Matching a wanted mean nearest-neighbour distance within crystals of space group I4/mmm

The goal is a crystal with a mean nearest-neighbour distance of 2.5357 Å. A deviation of up to 0.0200 Å is accepted. There are 15 crystals of space group I4/mmm to choose from. We calculate them one by one with r2SCAN in GPAW. For all candidates, the mean atomic mass is known in advance. It is given below.

```
candidate,mean atomic mass (u)
WSi2,80.00
SrCu2Ge2,71.99
Ba2CaN2,68.55
Sc2AlN3,26.49
Ta2VC3,74.81
LaNi2Ge2,80.31
Sn4PbTe4S,122.45
YNi2B2C,39.99
TlCu2Se2,97.88
K2NiF4,30.41
Na2HgS2,62.14
NbGa3,75.52
WGe2,109.70
ScAl2GaAs4,58.54
Sr2CuO4,43.25
```

Earlier results for crystals of space group I4/mmm show that those with a higher mean atomic mass mostly have a larger mean nearest-neighbour distance. This guides the choice of candidate. Ta2VC3 is calculated first. It gives 2.1473 Å. The result is too low. We turn to a higher mean atomic mass and choose WGe2 (109.70 u). It yields 2.6713 Å. From the last two results, a linear estimate gives a mean atomic mass of about 100.67 u. Among the remaining crystals, TlCu2Se2 is nearest, at 97.88 u. The calculation gives 2.6490 Å. This lies above the target. We therefore try LaNi2Ge2, whose mean atomic mass is lower, at 80.31 u. Its result is 2.5475 Å. This meets the target of 2.5357 Å, so the search ends here.